The task is to find the biaxial strain in the (001) plane at which Si3GeO8 (Pmmm) has a mean nearest-neighbour distance of 1.8402 Å, within 0.0008 Å. The calculations are carried out with rigid-ion Morse in LAMMPS 22 Jul 2025. Calculations are possible at 0, +0.8, +1.6 and +2.4 %, but not at any setting in between.

A first run at +0.8 % yields 1.8339 Å.

The value so far is too low. Since stretching a crystal usually moves its atoms apart, the next setting should be +1.6 %, which gives 1.8378 Å.

A linear estimate from the last two runs puts the target at about +2.09 %. The nearest setting we can use is +2.4 %, giving 1.8418 Å.

No available setting meets the target. The results for the neighbouring settings +1.6 % and +2.4 % bracket 1.8402 Å, yet both lie outside the tolerance. The best we can do is +2.4 %, which gives 1.8418 Å, and linear interpolation puts the target at roughly +2.08 %.